**A target maximum zone-centre phonon frequency without LO shift sought within crystals that contain sodium**

The aim is to identify, among 11 crystals that contain sodium, one whose maximum zone-centre phonon frequency without LO shift equals 1926 cm⁻¹ within 20 cm⁻¹. Each candidate is calculated separately in GPAW using PBE.

The values of the mean atomic mass, known beforehand for all candidates, are given in the table below.

| candidate | structure | mean atomic mass (u) |
|---|---|---|
| NaHg2 | P6/mmm | 141.39 |
| NaAlSi | P4/nmm | 26.02 |
| NaLiTe | P4/nmm | 52.51 |
| NaLiHg | P-6m2 | 76.84 |
| KNaGeF6 | F-43m | 27.63 |
| NaAuHg | P-6m2 | 140.18 |
| NaLiS2 | P6_3/mmc | 23.51 |
| NaScTeS | R3m | 56.90 |
| NaLiTe2 | P6_3/mmc | 71.28 |
| NaLiSiH6 | F-43m | 7.12 |
| Na3Ag2Cl5 | C2/m | 46.20 |

Previous results for crystals that contain sodium suggest that the maximum zone-centre phonon frequency without LO shift is mostly lower when the mean atomic mass is higher, and the candidates are chosen accordingly. For the first candidate, NaLiS2, the calculation yields 471 cm⁻¹. This lies below the target. With its lower mean atomic mass of 7.12 u, NaLiSiH6 is calculated next and gives 1919 cm⁻¹. The result is within the tolerance, and the search ends with this crystal.